For Ge (diamond), the share of Ge replaced by Si is sought at which the density comes to 4.30 g/cm³, with a tolerance of 0.10 g/cm³. Each run uses PBEsol as implemented in GPAW. The available runs are restricted to the settings 0, 37.5, 62.5, 75 and 100 %.

The first run, at 75 %, gives 3.14 g/cm³. As the value is too low and its dependence on the setting is not yet known, the next run is placed at 100 %. It gives 2.32 g/cm³. A straight line through the last two runs reaches the target at about 40 %. The nearest available setting is 37.5 %, which gives 4.26 g/cm³. The result agrees with the target of 4.30 g/cm³ within the tolerance, so no further run is needed.